Which biaxial strain in the (0001) plane gives Si3Sn2Pb3 (R3m) the density I want

This page records a search for the biaxial strain in the (0001) plane that brings the density of Si3Sn2Pb3 (R3m) to 6.05 g/cm³ (tolerance 0.02 g/cm³), using PET-MAD-S 1.6 in UPET 0.3.1. Runs are possible at -2, -1, 0, +1 and +2 % and at no other settings.

I started at -2 %, which gives 6.38 g/cm³. The result so far is too high. Since stretching a crystal usually lowers its density, I moved to -1 %, which gives 6.30 g/cm³. A straight line through the last two runs reaches the target at about +2.1 %. The nearest setting available is +2 %, which gives 6.05 g/cm³. That is close enough to 6.05 g/cm³, so I ended the search here.